Sought: a crystal among 9 crystals of space group Pnma whose minimum optical phonon frequency is 75 cm⁻¹, within 2 cm⁻¹. The minimum optical phonon frequency is obtained with r2SCAN in VASP, for one candidate at a time.

For each candidate, the mean nearest-neighbour distance had already been calculated. These values are collected in the table below.

| candidate | mean nearest-neighbour distance (Å) |
|---|---|
| TiSi | 2.4771 |
| MgH2 | 1.9782 |
| Mg2Ge | 2.6966 |
| Ca2Si | 3.0270 |
| NiGe | 2.3245 |
| ZrPdSi | 2.5779 |
| CaH2 | 2.2897 |
| HfPtSi | 2.5538 |
| SrH2 | 2.4742 |

Among crystals of space group Pnma, a larger mean nearest-neighbour distance has mostly been found together with a lower minimum optical phonon frequency in earlier results, and the selection was guided accordingly.

Mg2Ge is calculated first. A minimum optical phonon frequency of 56 cm⁻¹ is obtained. Since the value is too low, a candidate with a smaller mean nearest-neighbour distance is chosen. HfPtSi (2.5538 Å) gives 74 cm⁻¹. The target of 75 cm⁻¹ is matched within the tolerance by this crystal, and the search was closed after two runs.